### Which of the crystals with the wurtzite structure reaches the wanted bulk modulus

The aim here is to find which of 8 crystals with the wurtzite structure has a bulk modulus of 66.8 GPa within 5.0 GPa, calculating the bulk modulus with PET-OMat-S+D3(BJ) in UPET 0.3.1 for one candidate at a time. Earlier calculations give the mean nearest-neighbour distance of every candidate, and these values are collected in the following table.

| candidate | mean nearest-neighbour distance (Å) |
|---|---|
| InP | 2.55 |
| AlN | 1.89 |
| CdTe | 2.82 |
| MgO | 1.98 |
| GaN | 1.95 |
| ZnO | 1.99 |
| InN | 2.17 |
| BN | 1.56 |

Since earlier results for crystals with the wurtzite structure mostly pair a larger mean nearest-neighbour distance with a lower bulk modulus, candidates were chosen with this in mind. The search begins with ZnO, which gives a bulk modulus of 135.7 GPa. To bring the value down, the search moves to a larger mean nearest-neighbour distance and takes InN (2.17 Å), which gives 128.4 GPa. Being too high, the result leads to InP, a candidate with a larger mean nearest-neighbour distance of 2.55 Å. Its calculation gives 63.6 GPa. The value is close enough to 66.8 GPa to identify this crystal as the one sought, after three runs.